### Screening crystals of space group Cmme for a target volume per atom

Among 10 crystals of space group Cmme, one with a volume per atom of 19.00 Å³ to within 0.40 Å³ is sought. Candidates are calculated one after another, using PBE in the unnamed code. Known values of the mean atomic mass are available for all candidates and are given in the following table.

| candidate | mean atomic mass (u) |
|---|---|
| Al4CuAu | 61.41 |
| InAgO | 79.56 |
| Al2CuIr | 77.43 |
| ZnCdCu2F8 | 38.07 |
| InAuO | 109.26 |
| FeAuTeO | 99.10 |
| InCuO | 64.79 |
| LiSbSe2 | 71.66 |
| InSn | 116.76 |
| Al4CuAg | 46.56 |

Earlier results show that for crystals of space group Cmme the volume per atom is mostly larger when the mean atomic mass is higher. The choice of candidates follows this trend.

The search begins with InAgO, which gives 20.76 Å³. With the value too high, the next choice is LiSbSe2, whose mean atomic mass of 71.66 u is lower. The calculation gives 23.59 Å³. For LiSbSe2, the result departs from the target instead of approaching it. This indicates that the mean atomic mass does not account for everything. The search continues nonetheless. As the result lies above the target, ZnCdCu2F8 is chosen next for its lower mean atomic mass of 38.07 u. It yields 12.06 Å³. A straight line through the last two results places the target at a mean atomic mass of about 58.29 u. Of the remaining candidates, Al4CuAu comes closest, at 61.41 u, and gives 16.45 Å³. As the result lies below the target, InCuO is chosen next for its higher mean atomic mass of 64.79 u. It yields 18.76 Å³. This meets the target within the tolerance, and the crystal sought is thus identified.